Calculations with MS2, performed with VASP, are used to establish at which share of Na replaced by K the volume per atom of Na3Sb (P6_3/mmc) comes to 38.763 Å³ within 0.700 Å³. The settings open to calculation are restricted to 0, 66.7, 83.3 and 100 %.

At 100 %, the first run yields 43.055 Å³. A value that is too high was obtained in the first run, which used the end point of the range of settings. The remaining settings all lie on one side of it, and 83.3 % is taken next. It gives 40.894 Å³. A linear estimate from the last two runs places the target at about 67 %. The run is therefore made at 66.7 %, the nearest available setting, and yields 38.871 Å³. Since this falls within the tolerance, the search is complete, three runs having been made.